### Tuning the mean nearest-neighbour distance of LuN (rock salt) by share of Lu replaced by Ti

Aim: to find the share of Lu replaced by Ti at which the mean nearest-neighbour distance of LuN (rock salt) reaches 2.3489 Å, within 0.0100 Å. Method: PBEsol calculations in VASP. The protocol allows calculations at 0, 25, 50, 75 and 100 % and at no intermediate or further settings.

An initial run at 75 % returns 2.1692 Å. This is too low. As the direction is not yet known, a second run is made at 25 %, giving 2.2942 Å. On a linear estimate the target lies at about 3 %. Of the settings available, 0 % is nearest. It gives 2.3546 Å. This meets the target of 2.3489 Å within the tolerance, and the search stops here.